### Screening crystals with the cubic perovskite structure by minimum direct gap

A minimum direct gap of 0.604 eV is wanted, within 0.100 eV. The candidates are 10 crystals with the cubic perovskite structure. Each is calculated in turn, with LDA (VWN) in FLEUR MaX-R8.1. A separate method, PBE, was used earlier to relax the structures.

For each candidate, the mean atomic mass is known in advance. The values are as follows.

```
candidate  mean atomic mass (u)
PbTiO3                       61
PbZrO3                       69
SrTiO3                       37
RbGeI3                      108
SrZrO3                       45
CsPbBr3                     116
RbCdF3                       51
CsCdF3                       60
KCdF3                        42
BaTiO3                       47
```

The choice is guided by earlier results for crystals with the cubic perovskite structure. In these, a higher mean atomic mass mostly went with a smaller minimum direct gap. For BaTiO3, taken first, a minimum direct gap of 1.805 eV is found. The result is too high. A higher mean atomic mass is therefore sought. PbTiO3 is chosen (61 u), and it gives 1.602 eV. The value is too high. The next candidate, PbZrO3, has a higher mean atomic mass (69 u). For it, 2.338 eV is obtained. For PbZrO3, the value moved the wrong way. The mean atomic mass is therefore not the only factor. The search goes on. A higher mean atomic mass is called for, as the last value was too high. For RbGeI3, with a mean atomic mass of 108 u, the calculation gives 0.589 eV. The crystal sought has therefore been found.